# Locating a target band gap among crystals of space group Cm that contain nitrogen

The question here is which of 13 crystals of space group Cm that contain nitrogen has a band gap of 4.47 eV, within 0.10 eV. The band gap is calculated with HSE06@PBE in GPAW 26.7.0, one candidate at a time. The crystal structures had been relaxed beforehand with PBE. The following table gives the known mean atomic mass for every candidate.

| candidate | mean atomic mass (u) |
|---|---|
| Ga2B2PN3 | 29.26 |
| Y2In3BN6 | 51.43 |
| HfGeSn2N4 | 68.07 |
| InBN2 | 38.41 |
| Al5Ga3N8 | 28.51 |
| Ga5InN6 | 45.62 |
| GaInBN3 | 39.56 |
| YAlGa4N6 | 39.90 |
| YGaIn2N4 | 55.54 |
| NaLi2C3N3O3 | 13.58 |
| KAgN2O4 | 29.87 |
| HfSiGeN4 | 47.89 |
| AlGa4N5 | 37.59 |

The choice is guided by a trend seen in earlier results for crystals of space group Cm that contain nitrogen: a higher mean atomic mass mostly comes with a smaller band gap. A first calculation for YAlGa4N6 yields a band gap of 3.21 eV. Being below the target, this points to a lower mean atomic mass, so we try Ga2B2PN3 at 29.26 u. It yields 2.01 eV. Contrary to the rule of thumb, Ga2B2PN3 takes us further from the target. The mean atomic mass alone does not decide the outcome. Since the result is too low, we move to NaLi2C3N3O3, whose mean atomic mass of 13.58 u is lower. Its result is 6.04 eV. Being above the target, this points to a higher mean atomic mass, so we try Al5Ga3N8 at 28.51 u. It yields 4.41 eV. It matches the target of 4.47 eV, and the search stops with this crystal.